Objective: find the biaxial strain in the (001) plane at which the density of FeB (Pnma) reaches 6.739 g/cm³, within 0.020 g/cm³. Method: PBE calculations in VASP 6.6.1. Only the settings -1.2, 0, +1.2 and +2.4 % can be run.

The first run, at 0 %, gives 6.952 g/cm³.

Status: too high. Because stretching a crystal usually lowers its density, the search moves to +1.2 %, which yields 6.849 g/cm³.

From a straight line through the two latest results, the target falls at roughly +2.5 %. The closest available setting is +2.4 %. It yields 6.744 g/cm³.

6.744 g/cm³ at +2.4 % is within tolerance. The search is complete.